The aim here is to find the biaxial strain in its plane for which MoSeS (single layer) has a mean nearest-neighbour distance of 2.4403 Å, within 0.0010 Å, using PET-OMAD-S calculations in UPET 0.3.1. Runs are limited to -2, -1, 0, +1 and +2 %, and no intermediate settings are available.

At 0 %, the starting point, the result is 2.4334 Å. Physically, stretching a crystal usually moves its atoms apart. As the value so far is too low, the next run was made with +2 %, which yields 2.4478 Å. A linear estimate from the last two results places the target near +1.0 %. We therefore run at +1 %, the closest available setting, and obtain 2.4404 Å. The deviation from the target is now within the tolerance. In all, three runs were made.